**A search among crystals of four elements for a chosen Young's modulus**

Among 15 crystals of four elements, I wanted to find one with a Young's modulus of 68.47 GPa, allowing 9.00 GPa. Rather than calculating all of them, I computed the Young's modulus with PET-OMAD-S in UPET for one candidate after another. For each candidate I already have the mean nearest-neighbour distance from previous calculations, which the following table lists.

```
candidate          mean nearest-neighbour distance (Å)
Mg4Si3SnN8 (R3m)                                1.8272
YScIn2N4 (P2/m)                                 2.3012
Li2ScTaS4 (P2/m)                                2.5144
AlGa10SbP12 (P1)                                2.3652
Mg2CdHgTe4 (P3m1)                               2.7997
TaNb2WO8 (Cmm2)                                 2.0025
AgSbSeS (R3m)                                   2.7346
In2BAsP2 (Imm2)                                 2.1878
Al3Ga2Sb4As (R3m)                               2.5935
Tl2Pt10AsP (Pmmm)                               2.5513
ZnHg7Te5Se3 (R3m)                               2.6994
TaVWP3 (Cm)                                     2.4100
Al2GaInP4 (P-42m)                               2.3915
YAl2GaN4 (P-42m)                                1.9712
Ga2BSbAs2 (I-4m2)                               2.3400
```

In earlier results for crystals of four elements, the mean nearest-neighbour distance and the Young's modulus have mostly moved in opposite directions, a larger mean nearest-neighbour distance going with a lower Young's modulus. I follow this trend in picking the next candidate.

1. The first candidate is Al2GaInP4, with a Young's modulus of 97.91 GPa.
2. The result is above the target. Moving to a larger mean nearest-neighbour distance, I took Li2ScTaS4, at 2.5144 Å, which gives 104.48 GPa.
3. Contrary to expectation, Li2ScTaS4 moves the result away from the target. The mean nearest-neighbour distance is thus only a partial guide, but I keep to the search. Since the value exceeds the target, the next candidate should have a larger mean nearest-neighbour distance. I chose Al3Ga2Sb4As (2.5935 Å) and obtained 71.31 GPa.

This crystal is the one sought, and three runs were enough to find it.